Searching among crystals of space group P2_1/c for a chosen formation energy

Among 14 crystals of space group P2_1/c, the search is for a crystal with a formation energy of -0.432 eV/atom, allowing 0.100 eV/atom. Each candidate's formation energy is computed in turn with MACE-MPA-0 in MACE. Previous calculations have established the volume per atom of all the candidates, which are summarised in the table below.

```
candidate  volume per atom (Å³)
WS2                      17.444
TiIrO4                   10.095
LiLa2TaO6                13.313
RbPH2O4                  14.199
Y2ZrCdO6                 14.228
TaNO                     10.864
Y2Si2O7                  13.315
TaAsO                    15.849
Ti2SiGe                  15.371
Rb2SnI6                  46.361
La2ScInO6                13.962
SiGeO4                    8.867
K2SnI6                   44.701
MgInPO5                  13.334
```

For crystals of space group P2_1/c, earlier work suggests a general tendency: where the volume per atom is larger, the formation energy is mostly higher as well. The search makes use of this. For TaNO, the first crystal examined, the result is -2.049 eV/atom. The last result lies below the target, which points to a crystal with a larger volume per atom. WS2, at 17.444 Å³, produces -0.379 eV/atom. This crystal fulfils the requirement, and no further candidates need to be examined.